# Pd2Ge (P6_3/mmc): change in volume per atom against pressure

Aim: find the pressure at which Pd2Ge (P6_3/mmc) has a change in volume per atom of -3.0 % (tolerance 0.2 %). Method: PBEsol, run in VASP. Possible settings for the runs: 2.5, 5, 7.5 and 10 GPa only.

Starting at 2.5 GPa gives -1.4 %. An end setting was used first and its value is too high. Only one side is left to search, and 5 GPa comes next, with -2.6 %.

The change was in the right direction but too small. Continued to 7.5 GPa, which gives -3.7 %. Between 5 GPa and 7.5 GPa there is no further setting, and the target of -3.0 % sits between them. Neither result is within tolerance. Nearest: 5 GPa, giving -2.6 %. Interpolating linearly gives about 5.9 GPa.

The table below gives every run, in the order carried out.

```
pressure (GPa)  change in volume (%)
2.5                             -1.4
5                               -2.6
7.5                             -3.7
```